This report covers a search among 9 crystals that contain caesium for a maximum zone-centre phonon frequency without LO shift of 347.9 cm⁻¹ within 8.0 cm⁻¹. Each candidate is calculated separately with PET-OMat-S in UPET.

Table of volumes per atom for all candidates, taken from earlier calculations:

| candidate | structure | volume per atom (Å³) |
|---|---|---|
| CsPbF3 | cubic perovskite | 23.53 |
| Cs3SbAsBr9 | P3m1 | 39.49 |
| Cs4Ni3HgF12 | R-3m | 17.87 |
| CsCu4As3 | P4/mmm | 21.05 |
| Cs2YInBrCl5 | I4mm | 38.68 |
| Cs3RbCl4 | Cmmm | 36.01 |
| CsLaTi2Se6 | P-6m2 | 25.36 |
| Cs2MnCoI6 | P-3m1 | 41.27 |
| CsCl | rock salt | 44.39 |

For crystals that contain caesium, earlier results link a larger volume per atom to a mostly lower maximum zone-centre phonon frequency without LO shift. The next candidate is chosen on that basis.

Run 1: Cs3SbAsBr9, 217.7 cm⁻¹. This is too low, so a crystal with a smaller volume per atom is next: CsLaTi2Se6, with 25.36 Å³. It gives 343.7 cm⁻¹. The value agrees with 347.9 cm⁻¹ within tolerance, which identifies this crystal as the one being searched for.